## Screening crystals of three elements by Drude plasma energy

Using r2SCAN in VASP 6.6.1, I calculated the Drude plasma energy for one candidate at a time, to find which of 12 crystals of three elements reaches 4.4 eV within 0.1 eV.

As a starting point, here are the Fermi velocities of the candidates from earlier calculations.

```
candidate,structure,mean Fermi velocity (×10⁵ m/s)
La2CuAg,P4/mmm,4.2
Ta2CuRu,P4mm,4.2
WSiC,I4mm,5.0
Mo2SiC,Pmm2,4.0
TaAl2Ru,I-4m2,4.8
HfTi2N,Cmmm,3.8
WSiC2,R3m,3.5
TiMoC,R3m,2.6
TaMoC2,R3m,3.9
HfWSi,I4mm,4.5
AlCuPd2,I4/mmm,10.3
TiTaNb2,Heusler,4.2
```

Among crystals of three elements, a higher Fermi velocity has mostly gone together with a higher Drude plasma energy in earlier results, and this guided the search. The search began with WSiC, which gave 6.1 eV. That is too high, so I took a crystal with a lower Fermi velocity next: TiMoC, with a Fermi velocity of 2.6 ×10⁵ m/s. It gave 3.2 eV. From a linear estimate through the last two results, a Fermi velocity of about 3.6 ×10⁵ m/s would be needed. The nearest candidate left was WSiC2, at 3.5 ×10⁵ m/s, giving 3.5 eV. This value is too low. A higher Fermi velocity was called for, so I chose TaAl2Ru, at 4.8 ×10⁵ m/s, which gave 4.3 eV. That result identifies the crystal I was looking for, and no further candidates were examined.